The task is to find the pressure at which the volume per atom of Al2Cu (antifluorite) reaches 15.982 Å³, within 0.100 Å³. This is determined by calculations with PET-OMat-S in UPET. Settings other than 0, 5, 10 and 20 GPa cannot be run.

A first calculation at 5 GPa yields 15.295 Å³.

The current result is too low. Since pressure lowers the volume per atom, the next run uses 0 GPa, on the side this indicates. It gives 16.022 Å³. The result is within the tolerance, so no further runs are needed. Total: two runs.